## Ge (P6_3/mmc): determination of the thickness of a hydrogen-capped film with (11-20) faces required for a specified band gap

This memo sets out a search for the thickness of a hydrogen-capped film with (11-20) faces giving Ge (P6_3/mmc) a band gap of 0.631 eV within 0.100 eV, using RPBE calculations in GPAW. Structural relaxation was carried out separately, with PBE, prior to these calculations. Calculations can only be run at the following settings: 4.1, 8.1, 12.2 and 16.2 Å.

Starting at 8.1 Å, the value obtained is 1.518 eV. This is too high, and a single run does not show which way to go, so a second run was made at 4.1 Å. It gives 2.845 eV. Wrong direction: the next run was therefore at 12.2 Å, on the opposite side, and gives 0.953 eV. That was in the right direction but short of the target. Going further, to 16.2 Å, gives 0.634 eV. This meets the target of 0.631 eV within tolerance. The search is complete after four runs.

The table below lists each run in turn, from first to last.

| thickness (Å) | band gap (eV) |
|---|---|
| 8.1 | 1.518 |
| 4.1 | 2.845 |
| 12.2 | 0.953 |
| 16.2 | 0.634 |